The question for Si3SnO8 (Immm) is at which biaxial strain in the (010) plane its in-plane stress reaches 19.5 GPa, within 2.0 GPa. We are answering it with r2SCAN+D3(BJ)-ATM calculations in the unnamed plane-wave code. Runs are only possible at -3, -1.5, +1.5 and +3 %.

We started at +1.5 % and got 9.7 GPa. Our current value is too low, and more stretching needs more tensile stress. That tells us which side to search, so the next setting was +3 %, giving 18.1 GPa. This meets the target of 19.5 GPa within the tolerance, and the search is finished.